# Which of the films that contain nickel has the required electron affinity?

The task is to find, among 15 films that contain nickel, a crystal whose electron affinity is 3.428 eV within 0.200 eV. Each candidate is calculated in turn with r2SCAN, using the unnamed code. We begin with the mean nearest-neighbour distance of each candidate, known from previous calculations and set out below.

```
candidate,crystal structure,film,mean nearest-neighbour distance (Å)
NiAsO4(110),I4_1md,13.2 Å,1.8025
NbNiO4(001),P2/c,7.5 Å,1.8624
LaNiBi(110),half-Heusler,7.0 Å,2.7291
YNiBi(110),half-Heusler,13.5 Å,2.7091
MnNiF6(11-20),R-3,12.4 Å,1.8144
NiMoO4(110),Cmcm,14.1 Å,1.7945
NiWO4(110),P2/c,10.6 Å,1.8635
TiNiO3(0001),R-3,9.2 Å,1.8562
Mg5Ni2O7(110),–,"10 Å, Ni at the surface",2.0375
SrNiO3(10-10),P6_3mc,4.6 Å,1.9921
NiAsP(010),Pca2_1,5.6 Å,2.2159
BaNiO3(11-20),P6_3mc,11.2 Å,2.0205
Y2ZnNiO6(11-20),R-3,5.4 Å,1.9350
HfNiGe(110),half-Heusler,8.2 Å,2.4417
BaNiF6(11-20),R-3m,7.3 Å,1.8951
```

Earlier results for films that contain nickel show that those with a larger mean nearest-neighbour distance mostly have a smaller electron affinity. We use this to guide the choice.

For the first candidate, NiAsO4(110), we obtain an electron affinity of 7.373 eV. Since the value is too high, we choose HfNiGe(110), with a larger mean nearest-neighbour distance of 2.4417 Å, and obtain 3.975 eV. That is too high, so we turn to a crystal with a larger mean nearest-neighbour distance: YNiBi(110), whose mean nearest-neighbour distance is 2.7091 Å. It gives 3.466 eV. This is the crystal we were looking for, so the search ends here.